The task is to find which of 8 crystals that contain oxygen has a density of 11.470 g/cm³, to within 0.300 g/cm³. Calculations with r2SCAN in VASP 6.6.1 give the density of one candidate at a time.

Each candidate's mean atomic mass is known in advance, as the following table shows.

```
candidate            mean atomic mass (u)
Mg2CuCl2O2 (I4/mmm)                  30.7
TaO (Pm-3m)                          98.5
Zr3SnPb2O9 (P-3m1)                   63.4
CaNb2O6 (C2/m)                       35.8
TaVO4 (Cmmm)                         49.3
CaSbAsO6 (P312)                      37.0
Hf2N2O (P-3m1)                       80.2
Ba2SrSeO6 (Fm-3m)                    53.7
```

The search draws on a trend among crystals that contain oxygen: in earlier results, those with a higher mean atomic mass mostly show a higher density.

1. A calculation for CaNb2O6, the first candidate, yields 4.301 g/cm³.
2. The result falls short of the target. We turn to a crystal with a higher mean atomic mass, Hf2N2O with 80.2 u, and obtain 11.358 g/cm³.

This crystal is the one the search looks for, so the search ends.